## Setting the biaxial strain in the (100) plane to get the target volume per atom for ZrS (P4/nmm)

I wanted to find the biaxial strain in the (100) plane at which ZrS (P4/nmm) has a volume per atom of 18.172 Å³ (tolerance 0.030 Å³), so I ran VASP 6.6.1 with r2SCAN at several settings. Of all the settings, only -1, 0, +1 and +2 % are open to me for runs.

I began with 0 %, which gave 18.004 Å³.

The last result was too low, and since stretching a crystal usually gives it more volume, +1 % was the sensible next setting. That run gave 18.178 Å³. That falls within the tolerance, so I did not need further runs. It took two runs in all.